Target: a lattice parameter a of 7.915 Å (within 0.009 Å) for Ca2SbPO6 (Fm-3m). The pressure is varied and each setting is calculated with MACE-MPA-0 in MACE 0.3.16. The entries for this crystal cover 0, 4, 8 and 12 GPa and no other settings.

At 8 GPa, the starting point, the result is 7.779 Å.

The value so far is too low. Since pressure usually shortens the lattice parameters, the next run uses 0 GPa, which gives 7.910 Å.

This meets the target: at 0 GPa the result is 7.910 Å, after two runs.